Ionisation energy as a selection criterion for films with (11-20) faces

Among 12 films with (11-20) faces, one is sought whose ionisation energy lies within 0.09 eV of 5.75 eV. The ionisation energy is obtained candidate by candidate from HSE06@PBE calculations in GPAW. The crystal structures had previously been relaxed with PBEsol. Values of the band gap from earlier calculations are given for each candidate in the table below.

| candidate | crystal structure | film | band gap (eV) |
|---|---|---|---|
| AlBN2(11-20) | R3m | 4.3 Å | 2.4 |
| AlIn2P3(11-20) | P3m1 | 8.1 Å | 2.1 |
| LiGaO2(11-20) | R-3m | 7.3 Å | 4.1 |
| AlSb(11-20) | wurtzite | 8.7 Å | 1.8 |
| AlBP2(11-20) | P3m1 | 13.9 Å | 1.2 |
| MgCdSeS(11-20) | P3m1 | 16.7 Å | 3.0 |
| CdZnS2(11-20) | – | 8 Å, S at the surface | 3.2 |
| AlAgO2(11-20) | P6_3/mmc | 4.3 Å | 2.9 |
| GaIn2P3(11-20) | P3m1 | 4.1 Å | 2.5 |
| NaInS2(11-20) | R-3m | 5.7 Å | 2.4 |
| SrClF(11-20) | P6_3/mmc | 6.2 Å | 6.2 |
| GeSnTeS(11-20) | R3m | 8.3 Å | 1.1 |

The choice is guided by earlier results for films with (11-20) faces, in which a larger band gap is mostly accompanied by a higher ionisation energy. The search begins with GaIn2P3(11-20), which gives 5.87 eV. With the result above the target, AlBN2(11-20) follows, having a band gap of 2.4 eV, which is smaller. Its result is 5.71 eV. The result falls within the tolerance of the target, so this is the crystal being sought.